# Finding the biaxial strain in the (0001) plane that gives CuAgCl2 (P3m1) a target band gap

We run tblite 0.8.0 with GFN1-xTB at several values of the biaxial strain in the (0001) plane until the band gap of CuAgCl2 (P3m1) lies within 0.006 eV of 1.807 eV. Runs are possible only at 0, +1.2, +2.4 and +3.6 %, and the search therefore stays within this set.

We begin with a run at 0 %. It gives 1.690 eV. The value from the first run is too low. That run used an extreme setting, so the search moves to the one side left open and tries +1.2 %. The result is 1.739 eV. A straight line through the two latest runs points to about +2.9 %. The closest available setting, +2.4 %, returns 1.778 eV. The last two runs define a line that meets the target at roughly +3.3 %. We take the nearest setting, +3.6 %, and get 1.808 eV. The value falls within the tolerance. We stop the search.